# Which of the crystals of space group P4mm has the wanted band gap?

Here the question was which of 10 crystals of space group P4mm reaches a band gap of 3.214 eV, to within 0.100 eV. The candidates were done one after another with PBEsol in VASP. The structures were not relaxed with the same method. That step had been done with r2SCAN beforehand.

For each candidate, the mean atomic mass is already known, as listed below.

| candidate | mean atomic mass (u) |
|---|---|
| SrZrO3 | 45 |
| Ba3HfTi2O9 | 55 |
| Be3Pb3Se4S2 | 86 |
| Sr2NbPbO6 | 57 |
| Mg3Pb3Se4S2 | 90 |
| PbZrO3 | 69 |
| Hg3Pb3Se4S2 | 134 |
| CaZrO3 | 36 |
| ZrSnO3 | 52 |
| Zn3Pb3Se4S2 | 100 |

The choice is guided by earlier results for crystals of space group P4mm: in those, a higher mean atomic mass mostly came with a smaller band gap. The search begins with Be3Pb3Se4S2. Its band gap is 0.000 eV. Too low, so the next choice is a crystal whose mean atomic mass is lower. That is CaZrO3, at 36 u, and it comes out at 3.363 eV. The last two results, joined by a straight line, reach the target at a mean atomic mass near 38 u. SrZrO3 is the nearest remaining candidate, at 45 u, and comes out at 3.282 eV. This is close enough to the target of 3.214 eV, so the search ends here, after three runs.